Which of 13 crystals of space group C2 has a maximum zone-centre phonon frequency without LO shift of 331 cm⁻¹, within 20 cm⁻¹? The maximum zone-centre phonon frequency without LO shift is calculated with PET-OMAD-S in UPET, one candidate at a time.

The table below gives the known mean atomic mass of each candidate.

| candidate | mean atomic mass (u) |
|---|---|
| TiNbSi3Ge | 49.61 |
| Si5Ge6Sn | 57.91 |
| TaNb2P3 | 76.61 |
| Cu2IN | 67.00 |
| ScInN2 | 46.95 |
| Ga4Te3Se3 | 89.86 |
| ZrSi5Ge6 | 55.62 |
| Sc4Te3Se3 | 79.95 |
| AlIn3Sb2As2 | 95.60 |
| GeSeS | 61.22 |
| SiGe4Sn | 72.89 |
| V2AgBiO7 | 48.25 |
| YScN2 | 40.47 |

Earlier results for crystals of space group C2 show that those with a higher mean atomic mass mostly have a lower maximum zone-centre phonon frequency without LO shift. This guides the choice of the next candidate.

The first candidate is TiNbSi3Ge, with a maximum zone-centre phonon frequency without LO shift of 390 cm⁻¹.

That is above the target, so the next candidate has a higher mean atomic mass: ZrSi5Ge6, at 55.62 u. It gives 383 cm⁻¹.

The result is too high. We move to a crystal with a higher mean atomic mass, GeSeS (61.22 u), which gives 328 cm⁻¹.

That matches the target 331 cm⁻¹ within the tolerance, and the search ends after three runs.